We are looking for a crystal among 8 crystals of space group P4mm that contain nitrogen whose Young's modulus is 193.2 GPa to within 5.0 GPa. The Young's modulus is calculated for one candidate after another, using MACE-MPA-0 in MACE.

The table below lists the volume per atom for each candidate, taken from earlier calculations.

| candidate | volume per atom (Å³) |
|---|---|
| ZrTi2TaN4 | 10.7 |
| Ta3V3N4 | 10.9 |
| Mn2Ni3Pd3N2 | 12.4 |
| Zr2HfCrN4 | 11.4 |
| Zr2HfTaN4 | 11.8 |
| Mn6ZnHgCN | 12.1 |
| ZrHfTi2N4 | 10.9 |
| HfNbCr2N2 | 11.6 |

Our choice was guided by earlier results for crystals of space group P4mm that contain nitrogen, which show that those with a larger volume per atom mostly have a lower Young's modulus.

First we calculate ZrTi2TaN4, which gives 291.8 GPa.

Since we are above the target, we look for a larger volume per atom. For HfNbCr2N2 it is 11.6 Å³, and the result is 311.6 GPa.

Against the rule of thumb, HfNbCr2N2 takes us further from the target. The volume per atom is clearly not the whole story, but the search goes on. We need to bring the value down, so the next crystal should have a larger volume per atom. We pick Mn2Ni3Pd3N2 (12.4 Å³) and get 141.0 GPa.

The last two results define a straight line, which meets the target at a volume per atom of about 12.2 Å³. Of the remaining candidates, Mn6ZnHgCN with 12.1 Å³ is nearest to this, and it gives 191.8 GPa.

That matches the target of 193.2 GPa, and so this crystal is the one sought. The search took four runs in total.